A crystal with a chosen mean nearest-neighbour distance among crystals that contain molybdenum

To identify which of 15 crystals that contain molybdenum has a mean nearest-neighbour distance of 2.493 Å within 0.030 Å, we calculate the candidates one at a time with PBE in Quantum ESPRESSO. We list the known mean atomic mass of all candidates below.

| candidate | mean atomic mass (u) |
|---|---|
| Hf3MoN2 (Amm2) | 110 |
| Co6WMo (P-6m2) | 79 |
| MoSiC2 (P3m1) | 37 |
| Na4WMoO8 (F-43m) | 36 |
| Sr3HfMoO7 (I4mm) | 54 |
| Ta2Nb2MoC5 (R-3m) | 70 |
| NbW2Mo (Imm2) | 139 |
| Fe3Mo (Fm-3m) | 66 |
| Al2MoO6 (P4_2/mnm) | 27 |
| HfMoN2 (Imm2) | 76 |
| WMoN2 (P4/mmm) | 77 |
| Ta2CoMo (Heusler) | 129 |
| Ti4MoCN4 (R3m) | 36 |
| NaCuMoN2 (P-4m2) | 42 |
| HfMoP2 (Imm2) | 84 |

In earlier results for crystals that contain molybdenum, the mean nearest-neighbour distance is mostly larger where the mean atomic mass is higher. This guides which candidate we examine next.

We start with Al2MoO6, whose mean nearest-neighbour distance comes out at 1.900 Å. To bring the value up, we select HfMoP2, whose mean atomic mass of 84 u is higher, and obtain 2.508 Å. This crystal meets the requirement, and no further candidates need checking.